We determine the biaxial strain in the (0001) plane at which the volume per atom of BN (wurtzite) reaches 5.88 Å³ to within 0.01 Å³, using PET-OMat-S calculations in UPET. The settings considered here are limited to -2.25, -1.5, -0.75 and 0 %.

The first calculation, at 0 %, gives 5.96 Å³. The present value is too high. Because stretching a crystal usually gives it more volume, the appropriate next setting is -0.75 %, and this yields 5.87 Å³. The target is reproduced within the tolerance, and the search terminates at this point.